## Share of Si replaced by Ge needed for Pt2Si (P-62m) to reach a target density

For Pt2Si (P-62m), the share of Si replaced by Ge was sought at which the density equalled 15.795 g/cm³ to within 0.030 g/cm³. All runs used PET-OMat-S in UPET. The available runs covered 0, 33.3, 66.7 and 100 %, and nothing in between or beyond.

Run one was done at 0 % and gave 15.566 g/cm³. Since the first run was already at the limit of the range and gave too low a value, the remaining settings all lay in one direction. 66.7 % was selected next. Result: 15.909 g/cm³. A straight-line estimate through the last two results gave roughly 45 %. Rounded to the nearest available setting, 33.3 %, this yielded 15.783 g/cm³. This satisfied the target value, 15.795 g/cm³, within the tolerance. The search was stopped after three runs.